For Nb3Ga3N8 (Pm), the biaxial strain in the (100) plane is varied until the strain normal to the plane reaches 1.3 % within 0.2 %. Each run is a PBE calculation in Quantum ESPRESSO. At present, the runs are limited to -2, -1, +1 and +2 %.

A first calculation at +1 % yields -1.0 %.

So far the result is too low, and a crystal that is stretched in a plane usually gets thinner across it. This points to -1 % as the next setting. It gives 1.0 %.

That step moved in the right direction without reaching the target. A run at -2 %, further on, gives 1.9 %.

Although the target of 1.3 % lies between the results for -2 % and -1 %, no available setting reaches it within the tolerance. These two settings are neighbours. The closest result belongs to -1 %, at 1.0 %, and interpolating linearly gives about -1.3 % for the target.